Searching crystals of space group P3m1 for a wanted transverse speed of sound

We look for a crystal with a transverse speed of sound of 3.642 km/s, within 0.100 km/s. There are 13 crystals of space group P3m1 to choose from. Each candidate is calculated on its own, with PET-MAD-S 1.6 in UPET. The mean atomic mass of each candidate is already known. It is listed below.

| candidate | mean atomic mass (u) |
|---|---|
| MgZn6HgS8 | 54.6 |
| Mg2PBr | 39.9 |
| Cd3HgTe2SeS | 113.0 |
| HgCdTe2 | 142.1 |
| Y3ScIn4B4N12 | 40.9 |
| InHgPt | 170.2 |
| Zn2Cd2TeSe2S | 84.1 |
| NbVBC | 41.7 |
| ZnBeS2 | 34.6 |
| Si3Ge2SnC2 | 46.5 |
| ZrTa2SiC4 | 66.2 |
| VGe2B | 51.8 |
| MgGeN2 | 31.2 |

This rule holds for crystals of space group P3m1 in earlier results: if the mean atomic mass is higher, the transverse speed of sound is mostly lower. It guides the search.

The search begins with VGe2B, which gives 2.359 km/s.

This is too low. So we pick a crystal with a lower mean atomic mass: MgGeN2, with 31.2 u. It gives 4.393 km/s.

From the last two points, a straight line suggests a mean atomic mass near 38.8 u. We take Mg2PBr, which has 39.9 u. The result is 2.746 km/s.

The linear estimate for the mean atomic mass is about 35.2 u. No crystal left matches it exactly. ZnBeS2 comes closest with 34.6 u and gives 3.661 km/s.

So this crystal is the one we wanted. We stop.